Goal: a volume per atom of 11.457 Å³ for Fe2Co2NiPt (P4mm), within 0.010 Å³, by choosing the biaxial strain in the (001) plane. Method: EAM, run in LAMMPS. Runs are available only at -2.4, -1.2, 0, +1.2 and +2.4 %.

The search starts at 0 %, which gives 11.486 Å³. At this point the value is too high. A known fact helps here: stretching a crystal usually gives it more volume. It points the search toward -2.4 %. The value for -2.4 % is 11.357 Å³. Between -2.4 % and 0 % the value crosses the target. So we choose -1.2 % next, which gives 11.417 Å³. Consider the neighbours -1.2 % and 0 %. One result lies below 11.457 Å³, the other above. Both lie outside the tolerance. The closer of the two is 0 %, at 11.486 Å³. Drawing a straight line between them gives about -0.5 % for the target.